Target: a density of 8.25 g/cm³ ± 0.03 g/cm³ for ZrMoN2 (R-3m), by adjusting the pressure. Calculations: PET-OMat-S, UPET. Runs are only possible at the settings 0, 5, 10 and 20 GPa.

A first run at 10 GPa yields 8.36 g/cm³. The current result is too high, and pressure raises the density. The search therefore moves to 0 GPa and obtains 8.11 g/cm³. From a linear estimate the target lies at about 5.6 GPa. Running at the nearest setting, 5 GPa, yields 8.24 g/cm³. This meets the target of 8.25 g/cm³ within tolerance, and the search ends after three runs in total.